We want the volume per atom of K2Se (antifluorite) to come to 34.701 Å³, give or take 0.300 Å³, and we look for the pressure that does this. Each run is a PBEsol calculation in Quantum ESPRESSO. We can only run the calculation at the following settings: 0, 1, 2 and 4 GPa.

The first run, at 0 GPa, gives 36.361 Å³. At this point the value is too high. Recall that pressure lowers the volume per atom. Following this, we move to 1 GPa, which gives 34.587 Å³. That is within the tolerance, and the search ends here.